The target is a maximum zone-centre phonon frequency without LO shift of 841 cm⁻¹ within 30 cm⁻¹. Candidates are 10 crystals that contain zinc, calculated successively with SevenNet-l3i5+D3(BJ) in SevenNet.

Each candidate's bulk modulus, taken from earlier calculations, is listed in the table.

| candidate | bulk modulus (GPa) |
|---|---|
| ZnAl2SnO6 (P-3m1) | 106 |
| ZnSiO3 (Imm2) | 189 |
| ZnHg5S6 (Pm) | 58 |
| Zn3In2Te6 (P3m1) | 39 |
| MgZn3HgS5 (R3m) | 68 |
| ZnI2O6 (P3) | 39 |
| Sc3Zn2AlO8 (R-3m) | 158 |
| SrZn3O4 (R-3m) | 141 |
| Zn2PI (R3m) | 41 |
| Zn3CdHg2Se6 (Cm) | 54 |

Among crystals that contain zinc, a higher bulk modulus has mostly gone with a higher maximum zone-centre phonon frequency without LO shift in earlier results, and this guides the search.

The first candidate, SrZn3O4, gives 509 cm⁻¹. Too low. A higher bulk modulus is needed, so ZnSiO3 (bulk modulus 189 GPa) is calculated, giving 846 cm⁻¹. The search stops here: this is the crystal sought.